**Adjusting pressure to reach a target density for Li2HfF6 (P-31m)**

At which pressure does the density of Li2HfF6 (P-31m) come to 5.38 g/cm³ within 0.03 g/cm³? This was determined from a series of vdW-DF3-opt2 calculations performed with Quantum ESPRESSO. Runs are available at 0, 3, 6 and 9 GPa and at no other settings.

The initial setting of 0 GPa results in 5.15 g/cm³. Given that pressure raises the density, and that the value found so far is too low, the search continues at 6 GPa. The result there is 5.56 g/cm³.

A straight line through the last two runs reaches the target at about 3.4 GPa. The nearest available setting is 3 GPa, which gives 5.38 g/cm³. This meets the target of 5.38 g/cm³: at 3 GPa, the value is 5.38 g/cm³. In total, three runs were required.

The runs discussed in this section are tabulated below in order of execution.

| pressure (GPa) | density (g/cm³) |
|---|---|
| 0 | 5.15 |
| 6 | 5.56 |
| 3 | 5.38 |